The task is to find the biaxial strain in the (100) plane at which Ga8Sb3As2P3 (Pm) has a volume per atom of 25.2 Å³, give or take 0.1 Å³. We use SevenNet-0 in SevenNet and try one setting after another. Only -1.2, 0, +1.2 and +2.4 % are available as settings for the runs, and any answer must be chosen from among them.

Our first calculation, at 0 %, yields 24.5 Å³. Since the result so far is too low and since stretching a crystal usually gives it more volume, the sensible next step is +2.4 %. Running it gives 25.2 Å³. The result lies within the tolerance, which means the search is finished. Reaching 25.2 Å³ took two runs.